The question is this. At what share of Se replaced by S does the ionisation energy of ZrHfSe4 (single layer) reach 5.96 eV, within 0.04 eV? We answer it with PBE calculations in VASP 6.6.1. Runs are only possible at 0, 37.5, 62.5, 75 and 100 %.

Run one, at 0 %, returns 5.60 eV. Starting at an extreme setting gave a value that was too low. Only one direction is now open. The next run uses 37.5 % and returns 5.79 eV. A straight line through the last two runs reaches the target at about 71 %. The nearest setting available is 75 %. It gives 6.13 eV. From the last two runs, a linear estimate gives roughly 56 %. The closest setting we can use is 62.5 %. There the value is 5.98 eV. This is within the tolerance, so the search ends.